The question is at which biaxial strain in the (110) plane the density of Sr2GaSbO6 (Fm-3m) reaches 6.19 g/cm³, within 0.01 g/cm³. We answer it with PBEsol calculations in VASP. Only -1, 0, +1 and +2 % are possible settings for a run here.

The first calculation is at 0 %, and it gives 6.27 g/cm³.

The current value is too high, and stretching a crystal usually lowers its density. So the next run uses +2 %. The result is 6.11 g/cm³.

From the last two runs, a straight line gives about +1.0 %. Closest available is +1 %, which gives 6.19 g/cm³.

This is close enough to 6.19 g/cm³, within the tolerance. The search ends after three runs.